## Which of the crystals with the Heusler structure that contain palladium has the lattice parameter a we need

The question was which of these 13 crystals with the Heusler structure that contain palladium reaches a lattice parameter a of 6.0217 Å, give or take 0.0200 Å. I worked through them one by one with LDA in GPAW 26.7.0.

I already had the mean atomic mass for all of them:

| candidate | mean atomic mass (u) |
|---|---|
| AuPd2Bi | 154.70 |
| YPd2Sn | 105.11 |
| MnAlPd2 | 73.69 |
| MnInPd2 | 95.65 |
| Mn2AuPd | 103.32 |
| InAuPd2 | 131.16 |
| MgZnPd2 | 75.63 |
| LiPd2Sn | 84.62 |
| HfAlPd2 | 104.58 |
| ScInPd2 | 93.15 |
| ScPd2Sn | 94.13 |
| LiGa2Pd | 63.20 |
| Ag2PdSn | 110.22 |

The choice was guided by earlier results on crystals with the Heusler structure that contain palladium: those with a higher mean atomic mass mostly also have a larger lattice parameter a.

I began with Mn2AuPd and found a lattice parameter a of 6.1571 Å.

Too high. Next I took LiPd2Sn, whose mean atomic mass is lower (84.62 u), and got 6.1917 Å.

The result for LiPd2Sn moved away from the target, against the rule of thumb, so the mean atomic mass clearly isn't all that counts. I carried on with the search. Since the last result was too high, a candidate with a lower mean atomic mass was taken. For LiGa2Pd (63.20 u), 6.0214 Å was obtained.

LiGa2Pd meets the target with 6.0214 Å. It took three runs.